The question here is at which biaxial strain in the (0001) plane the minimum direct gap of Zn6Te2SeS3 (P3m1) reaches 0.258 eV, within 0.005 eV. Calculations with LDA in GPAW 26.7.0 answer it. The structures were not relaxed with the same method. That step had been done with PBEsol beforehand. One thing to be aware of is that the setting cannot be varied freely. Runs are possible at -0.8, 0, +0.8 and +1.6 % and at no other values.

The first run, at −0.8 %, gives 0.183 eV.

Starting at an extreme setting has a useful consequence here: the value was too low, so every remaining candidate lies on the same side. The next run used 0 % and returned 0.225 eV.

Drawing a straight line through the last two results puts the target at roughly +0.63 %. The closest setting I could use is +0.8 %, and it gives 0.257 eV.

The run at +0.8 % gives 0.257 eV, which is within the tolerance. That makes three runs altogether.